Sought: the biaxial strain in the (001) plane at which GaAlN2 (P-4m2) has a volume per atom of 10.863 Å³, within 0.010 Å³. Calculations with LDA in VASP 6.6.1. Calculations can be run at 0, +0.8, +1.6 and +2.4 % and at no other settings.

Run 1 at 0 %: 10.682 Å³. The value so far is too low. Since stretching a crystal usually gives it more volume, the next setting is +0.8 %, which gives 10.755 Å³. Still short of the target after a step the right way. At +2.4 %, further on, the result is 10.886 Å³. The runs at +0.8 % and +2.4 % bracket the target. Next, +1.6 % between them, giving 10.823 Å³. Search ended without a match. Results for the adjacent settings +1.6 % and +2.4 % enclose 10.863 Å³ but are outside tolerance. +2.4 % comes closest with 10.886 Å³, and a straight line between the two crosses the target near +2.11 %.